Among 12 crystals that contain aluminium, which one has a volume per atom of 26.404 Å³ to within 0.700 Å³? We calculate the volume per atom with PET-MAD-S 1.6 in UPET 0.3.1, taking one candidate at a time. The table below gives the mean atomic mass of each candidate, which is known beforehand.

```
candidate	mean atomic mass (u)
LaNbAlPbO6 (F-43m)	56.2
AlIn3Sb3As (R3m)	101.5
Sc2Al2GaInN6 (Amm2)	34.4
Al5Sb3As2 (I-4m2)	65.0
ScAlO3 (Pnma)	24.0
InAlN2 (P-4m2)	42.5
Ta4Al3 (P6/mmm)	115.0
Ti4AlBiC2 (P-6m2)	56.4
Al3GaIn2N6 (Cm)	38.7
Sc4AlN5 (I4/m)	27.7
YAl4GaN6 (Cm)	29.2
Al3In2SbAs4 (R3m)	73.2
```

To guide the choice, we rely on earlier results for crystals that contain aluminium: in these, a higher mean atomic mass is mostly found together with a larger volume per atom.

The first candidate is Sc2Al2GaInN6. Its volume per atom is 10.296 Å³.

The result lies below the target, and we therefore turn to a crystal with a higher mean atomic mass: AlIn3Sb3As, whose mean atomic mass is 101.5 u. It gives 31.746 Å³.

This is too high, so the next candidate should have a lower mean atomic mass. We take Al3In2SbAs4, with a mean atomic mass of 73.2 u, and obtain 26.319 Å³.

This is close enough to the target of 26.404 Å³, so this is the crystal we set out to find.